### Crystals of space group R3m with a given minimum direct gap

Which of 10 crystals of space group R3m has a minimum direct gap of 2.61 eV, within 0.09 eV? The minimum direct gap is calculated for one candidate at a time with PBE+D3 in SIESTA 5.4.2. All structures are those obtained by prior relaxation with PBEsol. Each candidate's mean atomic mass, known in advance, is given below.

```
candidate,mean atomic mass (u)
Al3Ga2SbAs4,64.2
MgZn3HgS5,58.1
AlInCdO4,45.5
Al4GaSb3P2,60.5
Zn2TeSe,84.3
SiC,20.0
ZnCd3Se2S2,78.1
Zn5Se2S3,58.1
Ga3In2N5,50.9
GaIn3P4,67.3
```

The choice is guided by earlier results for crystals of space group R3m, in which the minimum direct gap is mostly smaller where the mean atomic mass is higher. The first candidate, GaIn3P4, gives a minimum direct gap of 0.66 eV. Too low, so the search turns to a lower mean atomic mass, choosing SiC (20.0 u), which gives 3.09 eV. The value is too high. AlInCdO4 is calculated next, because its mean atomic mass of 45.5 u is higher. The result is 1.14 eV. No untried candidate has a mean atomic mass between 20.0 u and 45.5 u, the interval in which the sought crystal is expected to lie according to the results so far and the rule guiding the search. The search therefore closed with SiC as the closest case, at 3.09 eV.